At which biaxial strain in the (10-10) plane does the mean nearest-neighbour distance of ScAlO3 (R32) reach 1.9589 Å, within 0.0005 Å? We answer this with PET-OMAD-S calculations in UPET. The accessible settings are restricted to -1.5, -0.75, 0, +0.75 and +1.5 %.

At 0 %, the result is 1.9560 Å. The result so far is too low. Given that stretching a crystal usually moves its atoms apart, +0.75 % is run next and yields 1.9578 Å.

Linear estimation puts the target at about +1.21 %. The nearest setting available is +1.5 %, giving 1.9591 Å. The result lies within tolerance, so the search stops after three runs.